Calculations with HSE06 in the unnamed code are used to search 10 crystals that contain germanium for one with a maximum zone-centre phonon frequency without LO shift of 667.26 cm⁻¹, within 20.00 cm⁻¹. Only one candidate is calculated at a time.

Earlier calculations give the mean nearest-neighbour distance of the candidates, which is tabulated below.

| candidate | mean nearest-neighbour distance (Å) |
|---|---|
| Zn2GeSnO6 (R3) | 1.940 |
| BaIn2AuGe (I4mm) | 2.859 |
| TaWGe (P4/nmm) | 2.632 |
| Ti3NbGe2 (I4mm) | 2.632 |
| Ti2SiGeO8 (I-4m2) | 1.722 |
| Pd4SiGe (P4/mmm) | 2.467 |
| TiGeP2O (Cc) | 1.984 |
| ZrGeO4 (I4_1/a) | 1.830 |
| AlNi4Ge3 (Im-3m) | 2.510 |
| HfTi3Ge2 (I4mm) | 2.683 |

Among crystals that contain germanium, a larger mean nearest-neighbour distance has mostly been found to go with a lower maximum zone-centre phonon frequency without LO shift. The choice of candidates is guided accordingly.

1. The first candidate is AlNi4Ge3, and its maximum zone-centre phonon frequency without LO shift is found to be 288.03 cm⁻¹.
2. The value lies below the target. A candidate with a smaller mean nearest-neighbour distance is therefore needed, and Zn2GeSnO6, with 1.940 Å, is calculated, giving 678.25 cm⁻¹.

Since the target of 667.26 cm⁻¹ is met within the tolerance, this crystal is taken as the answer.